This search addresses the biaxial strain in the (001) plane at which Ba2TiSnO6 (P4/mmm) attains a mean nearest-neighbour distance of 2.166 Å (tolerance 0.001 Å), using VASP at the PBEsol level. Runs could be performed at -1.2, 0, +1.2 and +2.4 % only.

At +2.4 %, a value of 2.184 Å is obtained. The value obtained so far was too high. Since stretching a crystal usually moves its atoms apart, the search was moved to +1.2 %, where 2.175 Å was obtained. A linear estimate from the last two runs places the target near 0.0 %, so the closest available setting, 0 %, is used next and yields 2.166 Å. This result is within the tolerance, so the search was concluded.